From 10 crystals that contain antimony, a crystal with a density of 4.269 g/cm³, within 0.100 g/cm³, was sought. Each candidate was calculated individually with PBE in VASP 6.6.1.

The following table gives the mean atomic mass of each candidate, which was available beforehand.

| candidate | mean atomic mass (u) |
|---|---|
| Al4GaSbP4 (Cm) | 42 |
| HfGeSn2Sb4 (Cm) | 122 |
| Ga3Sb2P5 (I-4m2) | 61 |
| Al2Ga2SbAs2P (Cm) | 62 |
| AlAg6Sb (Pmm2) | 99 |
| Tl6SbPO6 (Cm) | 105 |
| Al8Bi3Sb3P2 (P3m1) | 79 |
| AlIn6Sb7 (R3) | 112 |
| Na4Au2SbAs (Amm2) | 85 |
| BaZrSb6 (C2/m) | 120 |

Candidates were selected using the trend found earlier for crystals that contain antimony: a higher mean atomic mass mostly came with a higher density.

For AlIn6Sb7, the first crystal calculated, the result was 5.237 g/cm³.

The value was above the target. A crystal with a lower mean atomic mass, Tl6SbPO6 at 105 u, was calculated next and yielded 6.985 g/cm³.

The rule of thumb failed for Tl6SbPO6, whose result lay further from the target. The mean atomic mass alone was therefore not decisive, and the search went on. As the last result was too high, the search moved to a lower mean atomic mass and took Ga3Sb2P5 (61 u), giving 4.218 g/cm³.

This value agreed with the target of 4.269 g/cm³ within the tolerance, and the crystal was taken as the one sought.